Which of the crystals of space group Pmn2_1 that contain silicon comes closest to the wanted bulk modulus

Among 13 crystals of space group Pmn2_1 that contain silicon, one is sought whose bulk modulus equals 144 GPa to within 4 GPa. Candidates are calculated one by one with SevenNet-l3i5 in SevenNet.

Earlier calculations give the volume per atom for every candidate. The values are as follows.

```
candidate   volume per atom (Å³)
Ti2Ni2SiGe                13.633
Cu2HgSiTe4                28.826
TiMoSi2                   14.559
Ni2SiGe                   12.864
ZnAg2SiS4                 21.400
TiCo2NiSi2                11.985
Si2Ge3Sn                  24.209
PdPtSiGe                  16.083
Cu2HgSiO4                 12.597
ZrTiSi2                   16.470
NiRuSiSn                  15.847
ZrNiSi2                   14.625
CoNiSiGe                  12.623
```

In earlier results for crystals of space group Pmn2_1 that contain silicon, the volume per atom and the bulk modulus mostly move in opposite directions: a larger volume per atom comes with a lower bulk modulus. The search uses this.

For the first candidate, Ti2Ni2SiGe, the calculated bulk modulus is 162 GPa. Since the value is too high, the search moves to a larger volume per atom. PdPtSiGe, with 16.083 Å³, gives 135 GPa. By a linear estimate from the last two results, the target corresponds to a volume per atom near 15.266 Å³. NiRuSiSn, with 15.847 Å³, is the closest remaining candidate and gives 148 GPa. The result matches the target of 144 GPa within the tolerance. This crystal is the one looked for.